Searching crystals that contain indium for a target maximum zone-centre phonon frequency without LO shift

Using MACE 0.3.16 with MACE-MPA-0, we calculate the maximum zone-centre phonon frequency without LO shift of 12 crystals that contain indium, one at a time, looking for a value of 576.6 cm⁻¹ within 30.0 cm⁻¹.

For every candidate, the mean atomic mass is already known and is given in the following table.

```
candidate             mean atomic mass (u)
Ga4InP5 (R3m)                        54.86
Al4In2Sb3As3 (Cm)                    77.30
GaIn3As4 (Cm)                        89.23
TiInH2O4 (Pm)                        28.59
In3Pd8Sn (P-6m2)                    109.54
AlInB2N4 (P-4m2)                     27.43
InBSbAs (Pmm2)                       80.58
InGeSbSe4 (I-4m2)                    89.30
GaIn2P3 (Cm)                         65.38
AlInCu2O5 (P6_3/mmc)                 38.77
Na2ScInO4 (P-3m1)                    33.72
InSnBrO3 (Pmmm)                      60.24
```

In earlier results for crystals that contain indium, crystals with a higher mean atomic mass have usually had a lower maximum zone-centre phonon frequency without LO shift. The search makes use of this trend.

Our first candidate, InGeSbSe4, gives 138.4 cm⁻¹.

The result is below the target, so we move to a crystal with a lower mean atomic mass. We choose InBSbAs (80.58 u), which gives 404.3 cm⁻¹.

A straight line through the last two results puts the target at a mean atomic mass of about 74.93 u. Of the remaining candidates, Al4In2Sb3As3 comes nearest (77.30 u), and it gives 318.8 cm⁻¹.

Contrary to the rule of thumb, Al4In2Sb3As3 takes us further from the target. Clearly the mean atomic mass does not decide everything, but we carry on. To bring the value up, we pick a crystal with a lower mean atomic mass: InSnBrO3, at 60.24 u. This gives 603.4 cm⁻¹.

That is within the tolerance, so the search ends here after four runs.